Adjusting thickness of a film with (100) faces to reach a target ionisation energy for SiO2 (rutile)

The aim is to find the thickness of a film with (100) faces at which the ionisation energy of SiO2 (rutile) reaches 9.087 eV, within 0.007 eV. This is determined with LAK calculations in VASP. The calculations used crystal structures relaxed with PBEsol. Runs are available at 6.3, 10.5, 14.7 and 18.9 Å and at no intermediate or further settings.

The run at 18.9 Å is the first and gives 9.066 eV. The first run used a setting at one end of the available range, and the result was too low. Only settings on one side are therefore left, and 14.7 Å was run next. It gave 9.087 eV. This is sufficiently close to the target of 9.087 eV, so the search ends after two runs.